**Searching crystals of two elements for a target density**

I look for a density of 6.23 g/cm³, within 0.40 g/cm³, among 16 crystals of two elements. Each candidate is calculated separately with PBE in VASP 6.6.1. The mean atomic mass is known in advance for all candidates:

\begin{tabular}{lrr}
\hline
candidate & structure & mean atomic mass (u) \\
\hline
Na2F & P4/mmm & 21.7 \\
MgH2 & fluorite & 8.8 \\
Si6Ge & Cmmm & 34.4 \\
InAg3 & Cu3Au type & 109.6 \\
SiC4 & P4/mmm & 15.2 \\
GaCo & rock salt & 64.3 \\
Na2Y & I4/mcm & 45.0 \\
TlS2 & P4/mmm & 89.5 \\
Cd2As & antifluorite & 99.9 \\
B5P & I4mm & 14.2 \\
NaCr & CsCl type & 37.5 \\
LiO & NiAs type & 11.5 \\
WBi2 & CdI2 type & 200.6 \\
InF7 & Fm-3m & 31.0 \\
BiN & Amm2 & 111.5 \\
Be2S & Cmcm & 16.7 \\
\hline
\end{tabular}

Among crystals of two elements, a higher mean atomic mass has mostly gone with a higher density in earlier results. This guides my choice.

1. First candidate: InF7. Result: 5.09 g/cm³.
2. Below target. The next choice is Na2Y, with a higher mean atomic mass of 45.0 u, giving 1.97 g/cm³.
3. Na2Y went the wrong way, contrary to the rule of thumb. The mean atomic mass does not decide everything. The search goes on. Since the result lies below the target, the next candidate should have a higher mean atomic mass. This is InAg3, with 109.6 u, and its calculation gives 9.53 g/cm³.
4. A straight line through the last two results puts the target at a mean atomic mass of about 81.4 u. Of those left, TlS2 comes nearest, at 89.5 u. It gives 6.17 g/cm³.

That matches 6.23 g/cm³, so the search ends here.